# The share of O replaced by S at which BaO (NiAs type) reaches a chosen lattice parameter a

For BaO (NiAs type), the aim was to find the share of O replaced by S at which the lattice parameter a reaches 4.38 Å, to within 0.02 Å. The calculations were made with HSE06 in VASP 6.6.1. As it stands, we can compute results at 0, 25, 50, 87.5 and 100 % and at no other settings.

The first run, at 25 %, gave 3.90 Å. Since the value was too low and the direction was not yet known, I made a second run at 0 %, obtaining 3.78 Å. Since the last step led away from the target, I went to the other side, to 50 %, obtaining 4.26 Å. Since the last step helped but did not go far enough, I continued to 87.5 %, which gave 4.33 Å. The value moved toward the target without reaching it. Continuing in the same direction, the run at 100 % gave 4.39 Å. With this result the target is met within the tolerance, after five runs.